**Adjustment of pressure to obtain a prescribed volume per atom for Ta6CN5 (P2/m)**

It is to be determined at which pressure the volume per atom of Ta6CN5 (P2/m) reaches 10.41 Å³, within 0.02 Å³. This is answered by calculations with PET-OMAD-S in UPET. Calculations can be performed only at 0, 1.5, 3 and 6 GPa.

A first calculation at 0 GPa yields 10.56 Å³. Because pressure lowers the volume per atom and the current value is too high, 3 GPa is chosen for the next run. It yields 10.46 Å³. The value moved toward the target without reaching it. The setting is therefore advanced further, to 6 GPa, where 10.38 Å³ is obtained. A setting within the tolerance is not found. The results for the adjacent settings 3 GPa and 6 GPa lie on either side of the target of 10.41 Å³, each outside the tolerance. Of the two, 6 GPa is closer, at 10.38 Å³. The target is estimated to be reached at about 4.9 GPa by a straight line between them.